Worked solution: matching the density of ReWO6 (P4/mmm) by choice of pressure

I want the pressure at which ReWO6 (P4/mmm) has a density of 7.292 g/cm³, to within 0.010 g/cm³. To find it, I run PET-MAD-S 1.6 calculations in UPET. I can only carry out calculations at 0, 2.5, 5, 7.5 and 10 GPa and at no other setting.

My first calculation is at 0 GPa, and the result is 7.215 g/cm³. The result is too low. I know that pressure raises the density, so the next setting is 5 GPa. It gives 7.363 g/cm³. A linear estimate from the last two runs puts the target at about 2.6 GPa. I use the nearest setting, 2.5 GPa, and obtain 7.290 g/cm³. That is close enough to the target of 7.292 g/cm³, and I stop.